Using the biaxial strain in the (111) plane to reach a given volume per atom for Na2Se (antifluorite)

Using VASP with PBEsol, we search for the biaxial strain in the (111) plane at which the volume per atom of Na2Se (antifluorite) equals 25.59 Å³ within 0.03 Å³. The runs are restricted to -0.5, 0, +0.5 and +1 %, and no other settings can be used.

The first run, at 0 %, gives 25.76 Å³. The value so far is too high. Since stretching a crystal usually gives it more volume, the next setting should be −0.5 %, which gives 25.59 Å³. As this falls within the tolerance, we stop the search, having made two runs in total.